## Which strain along [010] under uniaxial stress brings GeSn (Pmm2) to the wanted density?

At which strain along [010] under uniaxial stress does the density of GeSn (Pmm2) come to 5.346 g/cm³, within 0.004 g/cm³? We run PBE calculations in VASP 6.6.1 to find out. At present the workflow accepts just the settings -3, -2, -1 and 0 %.

The first run, at -3 %, gives 5.372 g/cm³. The result so far is too high. Since stretching a crystal usually lowers its density, the search moves to -1 %, which gives 5.315 g/cm³. A linear estimate from the last two runs puts the target near -2.1 %. We run the nearest available setting, -2 %, and get 5.345 g/cm³. The value is close enough to 5.346 g/cm³, so no further runs follow.